**Target effective electron mass: candidates among crystals that contain cadmium**

Which of 11 crystals that contain cadmium has an effective electron mass of 0.51 mₑ, within 0.02 mₑ? We calculate the effective electron mass one candidate at a time with r2SCAN in VASP.

Below is the minimum direct gap of each candidate, as obtained in earlier calculations.

| candidate | structure | minimum direct gap (eV) |
|---|---|---|
| MgZnCd2S4 | R3m | 2.075 |
| Be4CdS5 | R3m | 2.301 |
| Hf4ZnCdO10 | Amm2 | 4.178 |
| MgZn2CdO4 | Pm | 1.194 |
| ZnCd3Te2Se2 | Amm2 | 0.901 |
| CdP2 | Pna2_1 | 1.949 |
| RbCdBr3 | cubic perovskite | 1.894 |
| CdPb4Te5 | C2/m | 1.296 |
| Cd5Te3Se2 | Cm | 0.960 |
| AlCd2AgS4 | I-42m | 1.844 |
| Zn3Cd2Te3Se2 | Cm | 1.195 |

The choice is guided by earlier results for crystals that contain cadmium: where the minimum direct gap is larger, the effective electron mass is mostly larger as well.

1. First, RbCdBr3: the result is 0.19 mₑ.
2. The result falls short of the target. We move to a larger minimum direct gap and take Hf4ZnCdO10 (4.178 eV), which yields 0.50 mₑ.

That meets the target of 0.51 mₑ within the tolerance. The search ends here, after two runs.